Among 11 crystals that contain silicon, one with a minimum direct gap of 1.8 eV, within 0.1 eV, is sought. Each candidate gets its own WC calculation in FLEUR. Before these runs, all structures were relaxed using PBEsol. Each candidate is listed with its mean atomic mass, which is already known.

```
candidate,mean atomic mass (u)
Si3Ge (R3m),39.2
Si2GeN4 (Imma),26.4
Si3N4 (I-43d),20.0
SiGe5 (P3m1),65.2
TiSiC2 (P-4m2),25.0
ZnSiAs2 (I-42d),60.8
HfSi5N8 (R-3m),30.8
SiSn (P3m1),73.4
Si2GeSnO8 (Cmm2),31.3
Si3GeO8 (P2/m),23.7
Ge2SiN4 (Imma),32.8
```

For crystals that contain silicon, earlier calculations found a smaller minimum direct gap mostly where the mean atomic mass is higher. The next candidate is picked on that basis. The first candidate is Si3GeO8. Its minimum direct gap comes out as 3.7 eV. Since the value is too high, ZnSiAs2 is tried next for its higher mean atomic mass of 60.8 u. It gives 1.0 eV. Since the value is too low, Si3Ge is tried next for its lower mean atomic mass of 39.2 u. It gives 1.1 eV. To raise the result, the next crystal has a lower mean atomic mass: HfSi5N8, at 30.8 u. Its calculation gives 1.8 eV. Found after four runs: this crystal is within the tolerance of the target value.